### Tuning the lattice parameter a of Re (hcp) through the pressure

For Re (hcp), where does the lattice parameter a hit 2.731 Å, to within 0.003 Å, as we vary the pressure? We find out with PET-MAD-S 1.6 in UPET 0.3.1. What we have to work with is a fixed set of settings, namely 0, 2.5, 5 and 10 GPa.

The first run is at 10 GPa, and it comes out at 2.725 Å. The value so far is too low, and since pressure usually shortens the lattice parameters, the next setting to try is 5 GPa, which gives 2.742 Å. What we end up with is a target, 2.731 Å, caught between 5 GPa and 10 GPa, two adjacent settings whose results both miss it by more than the tolerance. Of the two, 10 GPa comes closer, giving 2.725 Å, and a linear estimate between them places the target at about 8.2 GPa.